A crystal with a band gap of 2.965 eV, to within 0.100 eV, is to be found among 16 crystals that contain indium. Each candidate is calculated in turn with HSE06@PBE in GPAW. All calculations were performed on structures previously relaxed with PBE+D3(BJ). The mean atomic mass of each candidate is already known and is listed below.

```json
[
  {"candidate": "In2Sb2Te3Se3 (Cm)", "mean atomic mass (u)": 109.29},
  {"candidate": "InSbTeSe2 (R3m)", "mean atomic mass (u)": 104.42},
  {"candidate": "InBi2SbTe3Se3 (Cm)", "mean atomic mass (u)": 127.43},
  {"candidate": "In2B4P3N3 (Amm2)", "mean atomic mass (u)": 33.99},
  {"candidate": "Al2InBN4 (Amm2)", "mean atomic mass (u)": 29.45},
  {"candidate": "Ga4In4Se7S (P3m1)", "mean atomic mass (u)": 82.69},
  {"candidate": "NbInP2Br2 (Pm)", "mean atomic mass (u)": 71.58},
  {"candidate": "Al2InB3N6 (Amm2)", "mean atomic mass (u)": 23.77},
  {"candidate": "GaIn3Te4 (Cm)", "mean atomic mass (u)": 115.57},
  {"candidate": "InSbI6 (R3)", "mean atomic mass (u)": 124.75},
  {"candidate": "LiInNCl (R3m)", "mean atomic mass (u)": 42.80},
  {"candidate": "GaIn3Se4 (P2_1/m)", "mean atomic mass (u)": 91.26},
  {"candidate": "In2PBr (R3m)", "mean atomic mass (u)": 85.13},
  {"candidate": "LiInPCl (R3m)", "mean atomic mass (u)": 47.05},
  {"candidate": "Ga7InSe4S4 (Cm)", "mean atomic mass (u)": 65.44},
  {"candidate": "InB5N6 (R32)", "mean atomic mass (u)": 21.08}
]
```

The choice was guided by earlier results for crystals that contain indium, in which the band gap is mostly smaller where the mean atomic mass is higher.

The search begins with InBi2SbTe3Se3, which gives 0.408 eV.

The last value lies below the target. Moving to a lower mean atomic mass, LiInNCl (42.80 u) is calculated, and 1.999 eV is obtained.

With the result too low, InB5N6 is taken next, as its mean atomic mass of 21.08 u is lower. It gives 4.540 eV.

A straight line through the last two results puts the target at a mean atomic mass of about 34.54 u. Of the remaining candidates, In2B4P3N3 comes closest with 33.99 u, and it gives 1.260 eV.

A straight line through the last two results puts the target at a mean atomic mass of about 27.28 u. Of the remaining candidates, Al2InBN4 comes closest (29.45 u), and it gives 1.270 eV.

Since the value is too low, a candidate with a lower mean atomic mass is chosen. Al2InB3N6 (23.77 u) gives 2.981 eV.

The target of 2.965 eV is matched within the tolerance by this crystal, and the search was closed after six runs.